Searching crystals that contain silicon for a target formation energy

We search among 13 crystals that contain silicon for one with a formation energy of -1.82 eV/atom within 0.09 eV/atom, computing one candidate at a time with PBEsol in VASP 6.6.1.

Before the search starts, we list the mean nearest-neighbour distance of each candidate from earlier calculations.

| candidate | structure | mean nearest-neighbour distance (Å) |
|---|---|---|
| Co3Mo3SiGe2 | P-6 | 2.377 |
| SnSiO4 | P6_3 | 1.674 |
| SiGe3Sn2N8 | R-3m | 1.974 |
| NiPdPt2Si2 | P-4m2 | 2.405 |
| HfTiV2Si4 | Pm | 2.458 |
| WSiSn2O8 | R3m | 1.759 |
| MgSiO3 | Imm2 | 1.815 |
| Si3SnO8 | Cmmm | 1.809 |
| HfSi4GeN8 | P1 | 1.760 |
| Ti2SiC | Pmm2 | 2.261 |
| ReSi | P2_13 | 2.398 |
| SrScSi4 | I-4m2 | 2.523 |
| Si14GePb | P-4m2 | 2.374 |

The choice follows a trend seen in earlier results for crystals that contain silicon. Those with a larger mean nearest-neighbour distance mostly also have a higher formation energy.

1. The first candidate is Si14GePb, and its formation energy comes out as 0.09 eV/atom.
2. To lower the result, we pick WSiSn2O8, whose mean nearest-neighbour distance is smaller at 1.759 Å. The calculation gives -1.84 eV/atom.

With its value inside the tolerance around the target of -1.82 eV/atom, this crystal completes the search after two runs.